### AuPdSn8 (C222): setting the in-plane stress by varying the biaxial strain in the (001) plane

The aim is to find the biaxial strain in the (001) plane that brings the in-plane stress of AuPdSn8 (C222) to -2.07 GPa, with a tolerance of 0.20 GPa. Runs were done with PBE in CP2K 2026.2. The available settings are limited to -2, -1, +1 and +2 %.

Starting at +2 %, the result is 1.27 GPa. The value so far is too high. Since more stretching needs more tensile stress, the next run uses -1 %, which gives -0.92 GPa. A linear estimate from the last two runs puts the target at about -2.6 %. The closest setting available, -2 %, was used and gives -2.02 GPa. The result is close enough to the target of -2.07 GPa, and three runs were needed in total.